Task: among 11 crystals that contain caesium, find one with a band gap of 4.07 eV ± 0.20 eV. Candidates are calculated one by one with LAK in VASP. The calculations used structures previously relaxed with r2SCAN. For every candidate the mean atomic mass is known beforehand. It is given below.

```json
[
  {"candidate": "CsSnI3", "structure": "P4/mbm", "mean atomic mass (u)": 126.46},
  {"candidate": "CsBrO3", "structure": "R3m", "mean atomic mass (u)": 52.16},
  {"candidate": "CsMo2BiO8", "structure": "P-3m1", "mean atomic mass (u)": 55.15},
  {"candidate": "CsSnBr3", "structure": "cubic perovskite", "mean atomic mass (u)": 98.27},
  {"candidate": "Cs3Ag3Bi2", "structure": "P-6m2", "mean atomic mass (u)": 142.54},
  {"candidate": "Cs4CdNi3F12", "structure": "R-3m", "mean atomic mass (u)": 52.41},
  {"candidate": "Cs2SnPbBr2Cl4", "structure": "I4/mmm", "mean atomic mass (u)": 89.33},
  {"candidate": "CsAgCl2", "structure": "P4/nmm", "mean atomic mass (u)": 77.92},
  {"candidate": "CsScHf2O6", "structure": "Amm2", "mean atomic mass (u)": 63.08},
  {"candidate": "Cs2GaTlCl6", "structure": "P4/mmm", "mean atomic mass (u)": 75.26},
  {"candidate": "CsLiCl2", "structure": "P4/nmm", "mean atomic mass (u)": 52.69}
]
```

Earlier results for crystals that contain caesium show that those with a higher mean atomic mass mostly have a smaller band gap. This trend, which holds for crystals that contain caesium, was used to guide the choice. First run, CsBrO3: band gap 4.56 eV. To bring the value down, CsScHf2O6 is calculated (mean atomic mass 63.08 u, higher): 4.06 eV. This matches the target within the tolerance, and the search ends with this crystal.